Here the task was to find, among 8 crystals of four elements, a crystal with a mean nearest-neighbour distance of 3.058 Å (tolerance 0.030 Å). We worked through them one by one with HISS calculations in the unnamed code.

The table below gave the mean atomic mass of each candidate, known before the search started.

| candidate | structure | mean atomic mass (u) |
|---|---|---|
| NiAgPd4Sn2 | Pmmm | 103.7 |
| Ba2SrRuO6 | R-3 | 55.9 |
| NiAuPd4Sn2 | Pmmm | 114.8 |
| NiCuPd4Sn2 | Pmmm | 98.2 |
| Ca2SiGeO6 | Fm-3m | 27.7 |
| Ba6AlGaO10 | I-42m | 60.0 |
| Pb6Te3SeS2 | Pmmm | 147.4 |
| ZnGeSbP | I2_12_12_1 | 72.7 |

The choice was guided by earlier results for crystals of four elements, where those with a higher mean atomic mass mostly also had a larger mean nearest-neighbour distance. First up was NiAuPd4Sn2. Its mean nearest-neighbour distance was 2.771 Å. Since the result was below the target, we moved to a higher mean atomic mass and took Pb6Te3SeS2 (147.4 u), which gave 3.073 Å. That result met the target, and we were done after two runs.